Among films that contain zinc, one crystal with the wanted ionisation energy

The task is to find, among 10 films that contain zinc, one whose ionisation energy equals 7.2 eV to within 0.1 eV. Candidates are calculated one after another with PBE0@PBE, using GPAW 26.7.0. Before these calculations, the structures were relaxed with a different method, PBEsol. The following table gives the band gap for every candidate, taken from earlier calculations.

| candidate | crystal structure | film | band gap (eV) |
|---|---|---|---|
| Zn3SeS2(11-20) | P3m1 | 5.8 Å | 3.985 |
| Zn2SeS(11-20) | R3m | 7.8 Å | 3.978 |
| ZnCdSe2(010) | Cm | 6.2 Å | 3.525 |
| MgZn2Te2Se(100) | Imm2 | 8.5 Å | 3.567 |
| ZnTe(10-10) | wurtzite | 14.8 Å | 3.183 |
| ZnCdSeS(11-20) | R3m | 8.1 Å | 3.471 |
| MgZnSe2(11-20) | P3m1 | 6.1 Å | 4.198 |
| MgZn4S5(100) | I-4 | 17.1 Å | 3.470 |
| Zn2TeS(11-20) | R3m | 6.1 Å | 3.307 |
| ZnS(10-10) | wurtzite | 13.1 Å | 4.233 |

In films that contain zinc, as earlier calculations show, a larger band gap mostly coincides with a higher ionisation energy. The search takes this tendency as its guide. Beginning with ZnTe(10-10), the ionisation energy is found to be 6.0 eV. With the value below the target, ZnS(10-10) is chosen for its larger band gap of 4.233 eV. Its result is 7.2 eV. This crystal is therefore the one sought, and the search ends here.